Crystals that contain gold screened by density

The aim was to find which of 11 crystals that contain gold had a density of 17.06 g/cm³, within 0.30 g/cm³. The density was calculated for one candidate at a time with r2SCAN in the unnamed code. The table below gives the known mean atomic mass of each candidate.

| candidate | mean atomic mass (u) |
|---|---|
| AuIr (WC type) | 194.6 |
| Au5PdSn6 (P-3m1) | 150.3 |
| Ga3Au (Pm-3n) | 101.5 |
| KAu2 (P6/mmm) | 144.3 |
| ScAu7Pt (Imm2) | 179.9 |
| MgAu (P4/nmm) | 110.6 |
| NaAuPb (Fmmm) | 142.4 |
| AuPd (CsCl type) | 151.7 |
| Au8Sn (I4/mmm) | 188.3 |
| InCuAuSb (P3m1) | 124.3 |
| ZnAu2O4 (I4_1/amd) | 74.8 |

Candidates were chosen using a trend seen in earlier results for crystals that contain gold, where a higher mean atomic mass mostly came with a higher density.

First, MgAu was calculated, giving 9.99 g/cm³.

To raise the value, a higher mean atomic mass was needed. ScAu7Pt, with a mean atomic mass of 179.9 u, came next and gave 17.14 g/cm³.

This was the crystal that had been looked for, and the search ended after two runs.